The question here is at which biaxial strain in the (001) plane the minimum direct gap of YPtSb (half-Heusler) reaches 0.40 eV, within 0.01 eV. We answer it with PBEsol calculations in the unnamed code. Runs can be done at -2, -1, 0 and +1 %, but not at any setting in between or beyond.

The first run, at 0 %, gives 0.35 eV. We are below the target, and with only one run we cannot say which way to go. Trying +1 % gives 0.20 eV. That moved away from the target, so we turn around and try -2 %, which gives 0.43 eV. With the target somewhere between the results at -2 % and 0 %, the next choice is -1 %. That gives 0.40 eV. That is close enough to the target of 0.40 eV, so the search ends after four runs.